# Target effective electron mass for AlB7N8 (Pmm2): search over pressure

The pressure is sought at which AlB7N8 (Pmm2) has an effective electron mass of 0.52 mₑ, to within 0.01 mₑ. The effective electron mass is calculated with PBE+D3(BJ) using VASP 6.6.1. Runs can be performed at 0, 1, 2 and 3 GPa, and at no other setting.

At 0 GPa, the first run yields 0.65 mₑ.

The first run used the extreme setting at one end of the available range, and its value was already too high. Only settings on one side of it could therefore bring the value down, and the next run used 1 GPa, which gave 0.59 mₑ.

From a straight line through the two latest runs, the target lies at about 2.2 GPa. The nearest setting available is 2 GPa. It gives 0.55 mₑ.

The linear estimate from the last two runs is about 2.8 GPa. The run is made at 3 GPa, the nearest available setting, and gives 0.52 mₑ.

This lies within the tolerance of the target value, and the search ends here.